To find which of 13 crystals that contain cobalt reaches a formation energy of -0.426 eV/atom (within 0.030 eV/atom), candidates were run one by one with r2SCAN in VASP. Known values of mean atomic mass for all candidates are given in the following table.

| candidate | mean atomic mass (u) |
|---|---|
| Al3Co4Si (R3) | 43.10 |
| CaCo2S4 (spinel) | 40.88 |
| CoAgSn2 (P-3m1) | 101.06 |
| Co2Ni2PdSi10 (Imm2) | 41.50 |
| Ti2CoPd (Pmma) | 65.27 |
| Co2PtRuSi8 (Pmmm) | 53.22 |
| Ca2Co2O5 (Pbam) | 30.89 |
| Ti2NbCo8Cu (Pmm2) | 60.30 |
| TiTaCo3Ru3 (P4mm) | 88.60 |
| CoNiPt (I4mm) | 104.24 |
| MnCoAuGe (F-43m) | 95.87 |
| Co3S4 (Fd-3m) | 43.58 |
| CoPt (CsCl type) | 127.01 |

For crystals that contain cobalt, earlier results link a higher mean atomic mass to a higher formation energy in most cases. The choice of candidates follows that trend. Run 1: MnCoAuGe, with 0.012 eV/atom. Next, Ti2CoPd, picked for its lower mean atomic mass of 65.27 u because the last value was too high. It returns -0.395 eV/atom. From the last two results, a linear estimate calls for a mean atomic mass of roughly 62.94 u. Next is Ti2NbCo8Cu, with 60.30 u, returning -0.015 eV/atom. Ti2NbCo8Cu goes against the rule of thumb, showing that mean atomic mass does not fully determine the result. Further candidates follow. With the result too high, the search moves to CaCo2S4, whose mean atomic mass is 40.88 u, a lower value. It yields -0.817 eV/atom. Linear estimate from the last two results: a mean atomic mass of about 50.35 u. The closest candidate left is Co2PtRuSi8, at 53.22 u, which yields -0.401 eV/atom. The crystal meets the requirement, so no further candidates are checked. Total: five runs.